The aim is to find, among 13 crystals of space group Pmmm, a crystal whose maximum zone-centre phonon frequency without LO shift is 693 cm⁻¹, to within 20 cm⁻¹. Candidates are calculated one after the other using r2SCAN in VASP. The mean nearest-neighbour distance of each candidate comes from earlier calculations and is collected in the following table.

| candidate | mean nearest-neighbour distance (Å) |
|---|---|
| BaSrTiSnO6 | 2.1549 |
| Nb2AlCu | 2.7427 |
| YSc2InN4 | 2.3066 |
| CsGeI2Br | 3.1196 |
| YSc2GaN4 | 2.2134 |
| NiCuPdSn | 2.6679 |
| MgCd3O4 | 2.2555 |
| Sc2GaInN4 | 2.1971 |
| YSc2BN4 | 2.0949 |
| CoCuAgSn | 2.6452 |
| Si3SnO8 | 1.8004 |
| Sc3AlN4 | 2.1664 |
| YSc2AlN4 | 2.1823 |

As a guide, earlier results show that crystals of space group Pmmm with a larger mean nearest-neighbour distance mostly have a lower maximum zone-centre phonon frequency without LO shift.

1. The first crystal calculated is MgCd3O4. Its maximum zone-centre phonon frequency without LO shift is 504 cm⁻¹.
2. Since the result is below the target, a crystal with a smaller mean nearest-neighbour distance comes next. YSc2BN4, at 2.0949 Å, gives 740 cm⁻¹.
3. A straight line through the last two results puts the target at a mean nearest-neighbour distance of about 2.1269 Å. Of the candidates left, BaSrTiSnO6 comes nearest, at 2.1549 Å, and gives 768 cm⁻¹.
4. This does not follow the rule of thumb: BaSrTiSnO6 moves away from the target. Other factors besides the mean nearest-neighbour distance play a part, so more candidates are tried. To bring the value down, a crystal with a larger mean nearest-neighbour distance is needed. YSc2GaN4, with a mean nearest-neighbour distance of 2.2134 Å, gives 624 cm⁻¹.
5. The value falls short, so the search turns to YSc2AlN4, whose mean nearest-neighbour distance is smaller at 2.1823 Å. Its result is 657 cm⁻¹.
6. That is too low, so the next candidate has a smaller mean nearest-neighbour distance: Sc3AlN4, with 2.1664 Å. It gives 699 cm⁻¹.

This is the crystal that was being looked for, so the search ends here.